Among 11 films that contain phosphorus, we look for one with an ionisation energy of 4.97 eV within 0.09 eV. PBEsol calculations in CP2K handle one candidate after the other. A prior relaxation with r2SCAN provides the crystal structures for these calculations.

Earlier calculations supply these values of the band gap for the candidates:

```
candidate,crystal structure,film,band gap (eV)
SrCaCu2P2(11-20),P-3m1,4.0 Å,0.9
Ga3As2P(100),I-4m2,6.0 Å,0.2
Ga2In3As3P2(11-20),R3m,4.1 Å,1.7
Al2GaAs2P(11-20),P3m1,4.0 Å,1.9
Sr3P4(010),Fdd2,12.9 Å,0.9
Al5As3P2(11-20),R3m,4.0 Å,2.1
HgP4(010),P2_1/c,13.0 Å,0.4
Al2In3As3P2(11-20),R3m,4.1 Å,1.8
Li4PH(001),I4_1/a,15.1 Å,1.3
In3P2N(11-20),P3m1,5.9 Å,0.5
Ga5As3P2(100),Imm2,7.9 Å,1.1
```

The search draws on a trend from earlier results: films that contain phosphorus with a larger band gap mostly have a higher ionisation energy.

For In3P2N(11-20), the first candidate, the calculation yields 5.12 eV. Since the value is too high, we move to a smaller band gap and calculate HgP4(010) (0.4 eV), which yields 5.01 eV. This crystal reaches the target of 4.97 eV within the tolerance, and the search stops.